Search over pressure for the wanted minimum optical phonon frequency of AlAu2 (I4/mmm)

We want the pressure at which the minimum optical phonon frequency of AlAu2 (I4/mmm) comes to 123.39 cm⁻¹, give or take 0.70 cm⁻¹, and we are finding it with PBEsol in SIESTA 5.4.2. We can carry out the calculations at 0, 4, 8, 12 and 16 GPa, and at no other settings.

At 0 GPa, the starting point, the result is 105.85 cm⁻¹. A value that is too low from the very end of the range narrows things down to one side. Our next run therefore used 8 GPa, and it returned 117.98 cm⁻¹. Following a straight line through the last two runs, the target should be near 11.6 GPa. At 12 GPa, the nearest setting available, we get 123.16 cm⁻¹. That is within the tolerance, so the search ends here after three runs.